Finding the biaxial strain in the (001) plane that gives KLaTi2O6 (Amm2) the wanted volume per atom

Here we search for the biaxial strain in the (001) plane at which the volume per atom of KLaTi2O6 (Amm2) equals 12.17 Å³ to within 0.02 Å³, using PBE in Quantum ESPRESSO 7.5. We can only run the calculation at -3, -2, -1 and 0 %.

The first run, at 0 %, gives 12.30 Å³.

The value so far is too high. Since stretching a crystal usually gives it more volume, the next setting to try is −1 %, which gave 12.16 Å³. That falls within the tolerance, which finishes the search after two runs.